Among 12 crystals that contain copper, which one reaches an elastic constant C12 of 84.42 GPa, within 2.00 GPa? Calculations with PET-MAD-S 1.6 in UPET 0.3.1 go through them one at a time.

For every candidate, earlier calculations provide the formation energy, listed below.

| candidate | structure | formation energy (eV/atom) |
|---|---|---|
| CsRbInCuCl6 | F-43m | -1.63 |
| TlCuSeS | P-4 | -0.33 |
| AlCuSn2P4 | I-4 | -0.27 |
| Cu2HgPbS4 | I-42m | -0.31 |
| LiCuHBr | R3m | -0.54 |
| Li4CuAgP2 | R3m | -0.52 |
| Ga2CuPS2 | I-4m2 | -0.65 |
| Cu3Au2PdSn6 | R3 | -0.12 |
| Sc2CuAg | P4mm | -0.17 |
| NaCuSnN2 | P-4m2 | 0.31 |
| NaCuICl | P4/mmm | -1.02 |
| MgCu2SnTe4 | I-4 | -0.40 |

The choice is guided by a trend seen earlier for crystals that contain copper: those with a higher formation energy tend to have a higher elastic constant C12.

Candidate one is TlCuSeS, and it gives 54.64 GPa. The result is below the target. Moving to a higher formation energy, we try NaCuSnN2 (0.31 eV/atom), which gives 83.33 GPa. That is a match, which ends the search after two runs.